Locating a desired value of minimum optical phonon frequency among crystals that contain boron

To find which of 10 crystals that contain boron reaches a minimum optical phonon frequency of 42.2 cm⁻¹ to within 8.0 cm⁻¹, candidates were calculated in turn using PBEsol as implemented in Quantum ESPRESSO 7.5. The candidates are listed below together with their known mean atomic masses.

```
candidate       mean atomic mass (u)
B6Sb (R-3m)                    26.66
AlB4Sb4N (R3m)                 57.13
AlBO3 (R-3c)                   17.16
ScBN2 (P-4m2)                  20.95
LiBO2 (P2_1/c)                 12.44
InB2N3 (P3m1)                  29.74
GaBSbP (P3m1)                  58.32
B2SbP (P-4m2)                  43.59
B4AsP3 (I-42m)                 26.39
ScBSe3 (R-3c)                  58.54
```

Earlier results for crystals that contain boron show that those with a higher mean atomic mass mostly have a lower minimum optical phonon frequency, and this trend guided the choice. The search begins with InB2N3, which gives 142.3 cm⁻¹. The result lies above the target, and the search moves to a higher mean atomic mass. For B2SbP (43.59 u) the calculation yields 202.9 cm⁻¹. Against the general tendency, B2SbP lies further from the target, indicating that other factors besides the mean atomic mass play a part. As the value is above the target, ScBSe3 is chosen next for its higher mean atomic mass of 58.54 u, and it gives 38.8 cm⁻¹. This crystal is therefore the one that was sought, and the search ended there.